## Tuning the density of TiPt4Te5Se5 (P3m1) by strain along [0001] under uniaxial stress

The question is at which strain along [0001] under uniaxial stress the density of TiPt4Te5Se5 (P3m1) reaches 9.19 g/cm³, within 0.01 g/cm³. I answer it with PBE+D3(BJ) calculations in VASP. I can run the calculation at -1, -0.5, 0, +0.5 and +1 % and at no other setting.

At 0 % the result is 9.17 g/cm³.

It is known that stretching a crystal usually lowers its density. The value I have is too low, so I stepped to −0.5 % on the appropriate side and obtained 9.20 g/cm³. That meets the target within tolerance. I ended the search after two runs.